# Which of the crystals of space group P-3m1 that contain tellurium reaches a chosen mean nearest-neighbour distance

Among 12 crystals of space group P-3m1 that contain tellurium, we seek a mean nearest-neighbour distance of 2.83 Å, allowing a deviation of 0.02 Å. Calculations with rev-vdW-DF2 in Quantum ESPRESSO proceed one candidate at a time.

The table below gives the known mean atomic mass of each candidate.

| candidate | mean atomic mass (u) |
|---|---|
| Zr3Te2Se4 | 93.86 |
| TiSnTe4 | 112.83 |
| ZrHfTe2Se2 | 113.81 |
| Sc4GeTe6S | 87.51 |
| Ga4TeSe3 | 80.43 |
| Mo2TeS3 | 69.28 |
| GeBi2Sb2Te7 | 135.61 |
| GeSb4Te4 | 118.90 |
| Ga2Ge2Te5 | 102.52 |
| PdWTe4 | 133.44 |
| Sc2GeSb2Te7 | 108.27 |
| MoTeSe | 100.84 |

Earlier calculations on crystals of space group P-3m1 that contain tellurium reveal a trend: the crystals with a higher mean atomic mass mostly show a larger mean nearest-neighbour distance as well. The search follows this trend. We take Sc2GeSb2Te7 first and obtain a mean nearest-neighbour distance of 2.96 Å. Since the result exceeds the target, the next candidate has a lower mean atomic mass. We take Zr3Te2Se4 (93.86 u) and find 2.76 Å. Drawing a straight line through the two latest results, we expect the target at a mean atomic mass of roughly 98.90 u. MoTeSe, with 100.84 u, lies nearest among the rest. It yields 2.61 Å. Contrary to the rule of thumb, MoTeSe takes us further from the target. The mean atomic mass alone does not decide the outcome, and the search goes on. Since the result falls short of the target, the next candidate has a higher mean atomic mass. We take Ga2Ge2Te5 (102.52 u) and find 2.84 Å. This is the crystal the search looks for, and the search ends after four runs.